At which biaxial strain in the (0001) plane does TiMoS4 (P-6m2) reach an in-plane stress of -3.782 GPa, within 0.700 GPa? We settle this with PBE+D3(BJ) calculations done in GPAW. Only the settings -3, -1.5, +1.5 and +3 % are available for runs.

The search begins at +1.5 %, with a result of 3.633 GPa. Our current value was too high. Physics helps here: more stretching needs more tensile stress. That fixes the side of the next setting, -3 %, and the run there gave -7.857 GPa. From a linear estimate through the last two points, the target lies near -1.4 %. We ran the closest available setting, -1.5 %, and obtained -3.628 GPa. That result falls inside the tolerance, and the search ends after three runs.